This section finds the biaxial strain in the (0001) plane giving WSeS (P6_3mc) an in-plane stress of -6.291 GPa, within 0.600 GPa, using PET-OMAD-S+D3(BJ) calculations in UPET 0.3.1. Calculations are available only at -2, -1, +1 and +2 %.

Starting value: -3.050 GPa at -1 %.

-2 % is chosen next. The value so far is too high, and more stretching needs more tensile stress. The run with -2 % gives -6.307 GPa. The result matches -6.291 GPa within the tolerance. The search ends after two runs.